### Finding a crystal with a target lattice parameter a among crystals of space group P-6m2 that contain nitrogen

Here we search among 8 crystals of space group P-6m2 that contain nitrogen for a crystal with a lattice parameter a of 2.8730 Å, give or take 0.0100 Å. Each candidate is calculated separately with PBE+D3 in Quantum ESPRESSO. To guide the search, we use the mean atomic mass, which is already known for every candidate and is listed in the following table.

```
candidate,mean atomic mass (u)
GaBSbN,54
Al2B2AsPN2,26
AlBN2,16
AlBSbN,43
GaBPN,31
AlBAsN,32
AlBPN,21
InBSbN,65
```

Earlier work on crystals of space group P-6m2 that contain nitrogen shows a trend that helps here, since a higher mean atomic mass tends to come with a larger lattice parameter a. Following this trend, we can pick the next candidate more sensibly. Our first choice is GaBPN. Its lattice parameter a turns out to be 3.2077 Å. Since the result is too high, the next candidate should have a lower mean atomic mass. AlBN2, at 16 u, gives 2.8734 Å. With this result we have found the crystal we were after, and no further calculations are needed. In total, the search for 2.8730 Å took two runs.